Let us find the biaxial strain in the (001) plane at which KLaZrTiO6 (I-4) reaches a volume per atom of 12.824 Å³, to within 0.050 Å³. We try settings one at a time, calculating each with GPAW at the PBEsol level. Only the settings -1.5, 0, +1.5 and +3 % are open to us, so we work with these.

Our first try is at 0 %, and it comes out at 12.666 Å³.

The value so far is too low. Since stretching a crystal usually gives it more volume, the next setting should be +1.5 %. It gives 12.919 Å³. The target of 12.824 Å³ lies between the results for 0 % and +1.5 %, which are neighbours among the available settings, but neither result is within the tolerance. The closest is +1.5 %, with 12.919 Å³. A straight line between the two results would reach the target at about +0.9 %.